### Finding a target substitution energy among sulfur-doped crystals

Among 9 sulfur-doped crystals, one with a substitution energy of 0.856 eV, within 0.100 eV, is sought. Calculations use PET-OMAD-S in UPET 0.3.1, for one candidate at a time. Earlier calculations give the change in volume per atom of each candidate. The table lists these values.

```
candidate,crystal structure,defect,change in volume (%)
PdTeSe,P3m1,"S-doped, cell of 27 atoms",-0.661
AlInSbP,R3m,"S-doped, cell of 28 atoms",-2.212
Ga2In5As5P2,R3m,"S-doped, cell of 42 atoms",0.262
PdPtTe4,P-3m1,"S-doped, cell of 24 atoms",-1.225
MgZrSb2,R-3m,"S-doped, cell of 28 atoms",-2.441
Sc5InN6,C2/m,"S-doped, cell of 24 atoms",4.233
CaCuP,P6_3/mmc,"S-doped, cell of 24 atoms",-0.139
ZrTa5C6,P-3m1,"S-doped, cell of 48 atoms",1.801
GaBi,zinc blende,"S-doped, cell of 32 atoms",-1.857
```

Earlier results for sulfur-doped crystals show that those with a larger change in volume per atom mostly have a higher substitution energy. This guides the choice of candidate.

S-doped GaBi is calculated first. It gives -0.713 eV. This lies below the target. We therefore try S-doped Ga2In5As5P2, whose change in volume per atom is larger, at 0.262 %. Its result is -0.486 eV. The result is too low. We turn to a larger change in volume per atom and choose S-doped Sc5InN6 (4.233 %). It yields 1.175 eV. The result is too high. We turn to a smaller change in volume per atom and choose S-doped ZrTa5C6 (1.801 %). It yields 0.903 eV. This is the crystal that was looked for. The search took four runs.